The biaxial strain in the (0001) plane at which the minimum direct gap of GaInP2 (R3m) reaches 1.29 eV, within 0.03 eV, is sought. It is determined by calculations with HSE06@PBE in GPAW. The geometries used here had been relaxed with PBEsol. The available settings are restricted to -1.5, 0, +1.5 and +3 %.

The initial run is carried out at 0 % and gives 1.45 eV. The value is above the target, and the direction of change is not yet known, so +3 % is tried next. It gives 1.03 eV. A linear estimate from the last two results places the target near +1.1 %. The closest setting available is +1.5 %, which yields 1.31 eV. Agreement with the target within the tolerance is reached, and the search is closed, three runs having been made.

The runs described above are listed below in the order in which they were carried out.

\begin{tabular}{lr}
\hline
strain (\%) & minimum direct gap (eV) \\
\hline
0 & 1.45 \\
3 & 1.03 \\
1.5 & 1.31 \\
\hline
\end{tabular}